This section searches 9 crystals of space group Pm for one with a formation energy of -1.662 eV/atom within 0.070 eV/atom. Each candidate's formation energy is calculated in turn with PBEsol, using SIESTA.

For each candidate, the mean atomic mass is available in advance, as follows.

```
candidate	mean atomic mass (u)
MgZn2CdO4	41
GaIn3Sb4	113
ZnCd3Se2S2	78
HfSi2GeO8	36
SiGe3Sn4	90
YAl3N4	28
GeSn5N8	56
Nb3Si5Ge4C4	47
ZrTi2TaSi4	60
```

The choice is guided by earlier results for crystals of space group Pm, in which a higher mean atomic mass usually accompanies a higher formation energy.

SiGe3Sn4 is taken first, and its formation energy is 0.099 eV/atom. With the value above the target, a candidate with a lower mean atomic mass is needed, and HfSi2GeO8 (36 u) gives -2.615 eV/atom. A straight line through the two most recent results gives an estimated mean atomic mass of 55 u for the target. GeSn5N8, whose mean atomic mass of 56 u is the nearest available, gives 0.094 eV/atom. Drawing a straight line through the two latest results gives a mean atomic mass of about 43 u. MgZn2CdO4, with 41 u, is the nearest of those remaining and gives -1.708 eV/atom. The result is within tolerance of the target, which identifies this as the crystal sought.